**Controlling the volume per atom of NbP (I4_1md) with the biaxial strain in the (001) plane: a worked exercise**

Problem: at which biaxial strain in the (001) plane does the volume per atom of NbP (I4_1md) reach 15.78 Å³, within 0.03 Å³? We answer this with calculations using PBE in GPAW 26.7.0. Only the settings -2, -1, 0, +1 and +2 % are available for the calculations.

At 0 %, the calculation gives 15.97 Å³.
We have a value that is too high. It is known that stretching a crystal usually gives it more volume. That points the search toward -2 %. With -2 % we obtain 15.65 Å³.
From the last two points, a straight line predicts the target at roughly -1.2 %. We choose -1 %, which is closest. The result is 15.80 Å³.
The value matches the target within the tolerance. The search is complete after three runs.

The next table summarizes the runs described so far. They are listed in the order in which they were carried out.

| strain (%) | volume per atom (Å³) |
|---|---|
| 0 | 15.97 |
| -2 | 15.65 |
| -1 | 15.80 |